This entry records a search for the thickness of a film with (110) faces that brings the surface energy of AlCo (CsCl type) to 2.122 J/m², with a tolerance of 0.002 J/m². Each run uses PBE in VASP 6.6.1. Runs can be carried out at 4, 10.1, 16.2 and 22.2 Å, and nowhere in between.

A first run at 4 Å yields 2.258 J/m².

With the first result too high at an end of the range, only one side of the settings was left to try. Setting 16.2 Å came next and yielded 2.122 J/m².

As this is within the tolerance around the target, the search ends.